Finding a given elastic constant C33 among crystals of space group P4/mmm

We look for an elastic constant C33 of 140 GPa, within 5 GPa, among 9 crystals of space group P4/mmm. Each candidate gets its own SevenNet-l3i5 calculation in SevenNet.

The table lists the volume per atom of each candidate from earlier calculations.

| candidate | volume per atom (Å³) |
|---|---|
| BaRu2SnO6 | 12.9 |
| NbGaPb2O6 | 13.2 |
| Ba2TiVO6 | 13.0 |
| SnPbSeO2 | 18.8 |
| ScZnAu6 | 18.0 |
| Mg4Te2SeS | 23.2 |
| Ti2CuRu | 14.8 |
| ZnCd2Pt | 18.3 |
| LaTiAl2O6 | 10.2 |

Among crystals of space group P4/mmm, those with a larger volume per atom mostly have a lower elastic constant C33. We use this trend to choose the next candidate.

First comes Ti2CuRu. The calculated elastic constant C33 is 189 GPa. The result is above the target, so we pick a crystal with a larger volume per atom. This is ZnCd2Pt, with 18.3 Å³. It yields 167 GPa. Drawing a straight line through the last two points gives a volume per atom near 22.6 Å³. Mg4Te2SeS, at 23.2 Å³, is the nearest remaining choice. It yields 64 GPa. A straight line through the two latest results hits the target at a volume per atom of roughly 19.6 Å³. The best match left is SnPbSeO2 with 18.8 Å³. Its value is 109 GPa. The search ends without a match. The results so far and the search rule place the wanted volume per atom between 18.3 Å³ and 18.8 Å³. None of the untried candidates falls in that range. The closest result was 167 GPa, for ZnCd2Pt.